Which of 8 crystals of space group P-3m1 has a Fermi velocity of 2.28 ×10⁵ m/s within 0.10 ×10⁵ m/s? To answer this, the Fermi velocity was calculated candidate by candidate using LDA in CP2K. All crystal structures were relaxed beforehand with PBEsol. The mean atomic mass of each candidate, known beforehand, is listed below.

| candidate | mean atomic mass (u) |
|---|---|
| CrFeP2 | 42.4 |
| ZnNiSn2 | 90.4 |
| CoCuSn2 | 90.0 |
| MnCrTe2 | 90.5 |
| CrNiAs2 | 65.1 |
| TiMoN2 | 43.0 |
| MnZnSe2 | 69.6 |
| CrFeAs2 | 64.4 |

For crystals of space group P-3m1, earlier results indicate that the Fermi velocity tends to be higher when the mean atomic mass is higher. This was used to select the next candidate.

Starting with ZnNiSn2, the Fermi velocity comes out as 8.83 ×10⁵ m/s. To lower the result, a candidate with a lower mean atomic mass was selected: CrFeP2, with 42.4 u. It gives 2.22 ×10⁵ m/s. This crystal meets the criterion, and the search stops here.